## Screening crystals of space group P-42m for a target formation energy

This entry follows a search through 8 crystals of space group P-42m for a formation energy of -1.272 eV/atom, within 0.020 eV/atom. Each candidate is calculated in turn with PBE, using ABINIT 10.8.3. From earlier calculations, the candidates have the following values of mean nearest-neighbour distance:

```
candidate	mean nearest-neighbour distance (Å)
Li2MgI4	2.7764
Li2HgI4	2.8032
CaLi2I4	2.8363
ScAl2GaN4	1.9522
In2CdSe4	2.6511
Sc2CdSe4	2.6013
YAl2GaN4	1.9869
BaLi2I4	2.8895
```

Among crystals of space group P-42m, a larger mean nearest-neighbour distance has mostly gone with a lower formation energy in earlier results, and the search uses that as a guide.

Starting with ScAl2GaN4, we get -1.144 eV/atom. Too high. We move to a larger mean nearest-neighbour distance and try Sc2CdSe4 (2.6013 Å), which gives -1.197 eV/atom. Since that is too high, we pick Li2MgI4, whose mean nearest-neighbour distance is larger at 2.7764 Å. Its result is -1.265 eV/atom. That fits, so the search stops with this crystal.